### Finding the biaxial strain in the (0001) plane that gives GaInAsP (R3m) a chosen volume per atom

Calculations with PBEsol in VASP are used to answer one question: at which biaxial strain in the (0001) plane does GaInAsP (R3m) reach a volume per atom of 24.420 Å³, within 0.040 Å³? Only a fixed set of settings can be run: -1, -0.5, 0, +0.5 and +1 %.

At -1 %, the starting point, the value comes out as 23.702 Å³. Here the result is too low. Since stretching a crystal usually gives it more volume, we can tell where to look rather than guess. The next run uses -0.5 %, and it yields 23.876 Å³.

Drawing a straight line through the last two results, we expect the target near +1.06 %. We run at +1 %, the closest setting available, and obtain 24.404 Å³. That value is near enough to the target, so we stop after three runs.

Here are all the runs from this text, set out in order. The first row is the first run made.

| strain (%) | volume per atom (Å³) |
|---|---|
| -1 | 23.702 |
| -0.5 | 23.876 |
| 1 | 24.404 |